The target is a minimum direct gap of 4.412 eV for Ca2SnO4 (Pbam). A deviation of up to 0.004 eV is acceptable. We change the strain along [001] under uniaxial stress and calculate with HSE06@PBE in GPAW. The structures used here were not relaxed with the same method. They were relaxed beforehand with PBE. Only the following settings can be chosen for a run: -1.5, -1, -0.5 and 0 %.

Let us start with 0 %. The result is 4.324 eV. A result that is too low at the outermost setting leaves only one direction open. The subsequent run therefore used -0.5 %, for which the value was 4.355 eV. Draw a straight line through the last two runs. It reaches the target at about -1.42 %. The nearest available setting is -1.5 %, which gives 4.413 eV. We have hit the target within the tolerance. The search is over.

For reference, the following table collects all the runs in the order we made them.

| strain (%) | minimum direct gap (eV) |
|---|---|
| 0 | 4.324 |
| -0.5 | 4.355 |
| -1.5 | 4.413 |